At which pressure does the lattice parameter c of Ni3PdSi2 (P-3m1) reach 5.2773 Å, within 0.0040 Å? This is answered here by calculations with PBE in GPAW. For reference, the available settings are 0, 1.5, 3, 4.5 and 6 GPa, and no others.

We begin at 0 GPa, which gives 5.2994 Å. The value so far is too high. Since pressure usually shortens the lattice parameters, the next run moves to 3 GPa, which gives 5.2528 Å.

The last two points define a straight line that meets the target at about 1.4 GPa. At 1.5 GPa, the closest available setting, the value is 5.2752 Å. That is close enough to the target of 5.2773 Å, and the search stops here.